The aim is to find, among 11 crystals that contain germanium, one whose minimum direct gap equals 0.603 eV within 0.040 eV. Candidates are calculated one at a time with rev-vdW-DF2, using VASP. The volume per atom of each candidate is known from earlier calculations and is listed below.

```
candidate,structure,volume per atom (Å³)
Ge3PbSe3S,Pm,24.1
Mg2GePbO4,Cm,12.9
Ge2NCl,Pmn2_1,17.8
Si3GeS8,I-42m,21.1
ScGeBi3S7,P3m1,24.1
GeBi3SbTe7,P3m1,32.9
GeS,P3m1,23.4
AlGeTe3,P-31m,29.9
GeBi2P2I2,R-3m,28.6
Ge7SnTe3Se5,Pm,25.8
Ge2BrN,Pmn2_1,19.3
```

Earlier results for crystals that contain germanium show that those with a larger volume per atom mostly have a smaller minimum direct gap. This guides the choice of candidates.

As the first candidate, Ge3PbSe3S has a minimum direct gap of 0.810 eV. To lower the result, we select Ge7SnTe3Se5, with a larger volume per atom of 25.8 Å³. Its value is 0.600 eV. This matches the target of 0.603 eV, so the search ends with this crystal.